At what biaxial strain in the (001) plane does the mean nearest-neighbour distance of GeSnO4 (P2/c) come to 1.908 Å, within 0.001 Å? Calculations with PET-MAD-S 1.6 in UPET answer this. The available settings are limited to -2, -1, 0, +1 and +2 %.

At 0 %, the first calculation yields 1.905 Å. Our current value is too low, and stretching a crystal usually moves its atoms apart. The search therefore moves to +2 %, which gives 1.910 Å. The last two runs, joined by a straight line, put the target at roughly +1.2 %. At +1 %, the closest setting to that, the result is 1.908 Å. This is close enough to the target, and no further runs are needed.